Pressure required for a given volume per atom of ZnCd5SeS5 (P3m1)

For ZnCd5SeS5 (P3m1), the pressure is varied until the volume per atom equals 24.353 Å³ within 0.030 Å³. Each run uses PET-OMAD-S in UPET 0.3.1. The settings at which a run can be performed are 0, 0.5, 1 and 1.5 GPa, and no intermediate values are available.

Run 1 is made at 0.5 GPa. Result: 24.151 Å³. So far the result is too low. It is known that pressure lowers the volume per atom. The next setting is therefore 0 GPa, and it yields 24.348 Å³. That lies within the tolerance, so no further run is needed. Total: two runs.